Which share of Pt replaced by Au brings the volume per atom of TiPt8 (I4/mmm) to 15.90 Å³, within 0.10 Å³, was established by successive r2SCAN calculations with VASP 6.6.1. Only the settings 0, 37.5, 50, 87.5 and 100 % can be examined, as the runs are restricted to these values.

The search begins at 50 %, where the value is 16.23 Å³.

To learn how the value responds, a second run at 87.5 % follows the first, too high, result. It gives 17.20 Å³.

According to a linear estimate from the last two runs, the target lies near 37 %. At 37.5 %, the nearest setting available, the calculation yields 15.94 Å³.

This lies within the tolerance, and the search ended there.